At which pressure does the density of HgH6C2 (P2_1/c) come to 4.182 g/cm³, within 0.030 g/cm³? Calculations with HSE06+D3, carried out in VASP 6.6.1, are used to answer this. Calculations can be carried out only at the following settings: 0, 0.5, 1 and 2 GPa.

A first run is made at 0 GPa. It gives 3.783 g/cm³.

The current value is too low. It is known that pressure raises the density, so the search continues with 1 GPa, which yields 4.186 g/cm³. This is within the tolerance, and the search ends here.